# Ca2ZrTiO6 (P4/mmm): the pressure required for a given lattice parameter a

What pressure brings the lattice parameter a of Ca2ZrTiO6 (P4/mmm) to 5.5477 Å, within 0.0040 Å? This was settled by calculations with PET-OMAD-S+D3(BJ), using UPET 0.3.1. The answer has to be looked for among 0, 2, 4 and 8 GPa, since runs are possible at these settings only.

A first run was made at 4 GPa and gave 5.5267 Å.
It is known that pressure usually shortens the lattice parameters. With the current value too low, the search was therefore moved to 0 GPa, where 5.5658 Å was found.
A straight line through the last two results gives about 1.9 GPa for the target. The nearest available setting is 2 GPa, which gave 5.5458 Å.
This lies within the tolerance, and the search was stopped after three runs.